I search for the share of Sb replaced by As that brings the volume per atom of LiAgSnSb2 (P-4m2) to 23.7 Å³ ± 0.2 Å³, calculating with PBE in VASP 6.6.1. I can run calculations only at the following settings: 0, 25, 50, 75 and 100 %.

My first run is at 0 %. It gives 28.5 Å³. My first run used the setting at one end of the range, and its result came out too high. That leaves only settings on one side, so I ran 50 % next, which gives 26.0 Å³.

The linear estimate from the last two runs is about 96 %. I run the closest setting, 100 %, and get 23.7 Å³. The value is close enough to 23.7 Å³, so I end the search after three runs.